## Films with (11-20) faces: search by electron affinity

Which of 11 films with (11-20) faces has an electron affinity of 0.6 eV, within 0.1 eV? We calculate the electron affinity one candidate at a time with PBE in GPAW. We take the structures from an earlier relaxation with PBEsol.

The table below lists the band gap of each candidate from earlier calculations.

| candidate | crystal structure | film | band gap (eV) |
|---|---|---|---|
| LiZnSnAs2(11-20) | – | 8 Å, Zn at the surface | 0.2 |
| BaPbS2(11-20) | R-3m | 6.5 Å | 0.6 |
| Ag2BrCl(11-20) | R-3m | 7.9 Å | 1.0 |
| CdS(11-20) | wurtzite | 12.4 Å | 1.7 |
| GaInAsN(11-20) | P3m1 | 7.5 Å | 0.6 |
| BeO(11-20) | wurtzite | 5.4 Å | 6.5 |
| MgZnS2(11-20) | R3m | 7.8 Å | 2.9 |
| AlIn2Sb2As(11-20) | P3m1 | 6.6 Å | 0.2 |
| ScTlSe2(11-20) | R-3m | 7.8 Å | 1.3 |
| Zn4HgTe2Se3(11-20) | R3m | 8.3 Å | 1.5 |
| LiScTe2(11-20) | R3m | 4.6 Å | 1.7 |

Among films with (11-20) faces, a larger band gap mostly goes with a smaller electron affinity, according to earlier results. This guides which candidate we try.

First comes Zn4HgTe2Se3(11-20), with a result of 3.8 eV. Since the value is too high, we try BeO(11-20), which has a larger band gap (6.5 eV). It gives 0.6 eV. The search therefore ends with this crystal as the one we are looking for.